Screening crystals of space group R3m for a given maximum zone-centre phonon frequency without LO shift

The search looks among 17 crystals of space group R3m for one with a maximum zone-centre phonon frequency without LO shift of 592.29 cm⁻¹, within 20.00 cm⁻¹. Each candidate is calculated in turn with MACE-MPA-0 in MACE.

For each candidate, the bulk modulus was calculated earlier. These values appear below.

| candidate | bulk modulus (GPa) |
|---|---|
| Ta2Co9W | 242.52 |
| NbSi4C5 | 194.97 |
| TaVSiC | 176.08 |
| In7As6P | 54.83 |
| In4SbAsP2 | 53.33 |
| Mg4TeSe3 | 46.39 |
| AlB3P2N2 | 177.63 |
| Si5Ge9 | 75.69 |
| YInS2 | 28.89 |
| Al2Cd3O6 | 125.56 |
| Si6SnPb | 60.49 |
| HfSnO3 | 124.98 |
| Be3CdTe2S2 | 55.34 |
| VGaC2 | 163.05 |
| Al2In5Sb7 | 42.36 |
| CdSnN2 | 121.62 |
| TaNbMnCr3 | 216.64 |

In crystals of space group R3m, the bulk modulus and the maximum zone-centre phonon frequency without LO shift mostly rise together, as earlier results show. Those with a higher bulk modulus thus tend to have a higher maximum zone-centre phonon frequency without LO shift. This guided the search.

1. The search begins with Al2In5Sb7, which gives 285.36 cm⁻¹.
2. The value is too low. The search moves to a higher bulk modulus. VGaC2, with 163.05 GPa, gives 627.74 cm⁻¹.
3. A straight line through the two latest results points to a bulk modulus near 150.55 GPa. Al2Cd3O6 has a bulk modulus of 125.56 GPa, the closest among those left. The result is 607.18 cm⁻¹.

This crystal is therefore the one sought.